**Matching the mean nearest-neighbour distance to a target across crystals of four elements**

Among 12 crystals of four elements, which reaches a mean nearest-neighbour distance of 2.59 Å to within 0.04 Å? Unnamed-code calculations with r2SCAN, one candidate at a time, will tell.

The mean atomic mass of each candidate is already known:

<table>
<tr><th>candidate</th><th>structure</th><th>mean atomic mass (u)</th></tr>
<tr><td>ZrHfAsC</td><td>P3m1</td><td>89.16</td></tr>
<tr><td>TiTaNb2O8</td><td>Cm</td><td>45.22</td></tr>
<tr><td>HfTi2VSi8</td><td>Cm</td><td>45.82</td></tr>
<tr><td>MgHfAl2O6</td><td>R3</td><td>35.28</td></tr>
<tr><td>In6Sb2As3P</td><td>P3m1</td><td>99.02</td></tr>
<tr><td>Ta2SiGe4Pb</td><td>P-42m</td><td>110.96</td></tr>
<tr><td>Na4TiP2O9</td><td>Cmme</td><td>21.61</td></tr>
<tr><td>VW2SiGe5</td><td>Cm</td><td>89.98</td></tr>
<tr><td>Cd5Hg2Te6Se</td><td>Imm2</td><td>129.13</td></tr>
<tr><td>Li2Al2TeSe3</td><td>C2</td><td>54.04</td></tr>
<tr><td>Zn5CdTe5S</td><td>P3m1</td><td>92.45</td></tr>
<tr><td>VW2MoC4</td><td>Pmm2</td><td>70.33</td></tr>
</table>

Guide for the choice: in earlier results for crystals of four elements, the mean nearest-neighbour distance was mostly larger where the mean atomic mass was higher.

Starting with ZrHfAsC, the mean nearest-neighbour distance comes out at 2.44 Å. Since that is too low, In6Sb2As3P, with a higher mean atomic mass of 99.02 u, is next. Result: 2.84 Å. Linear estimate: mean atomic mass ≈ 92.86 u. Closest remaining candidate: Zn5CdTe5S, at 92.45 u. Result: 2.59 Å. That is the crystal sought. Search complete after three runs.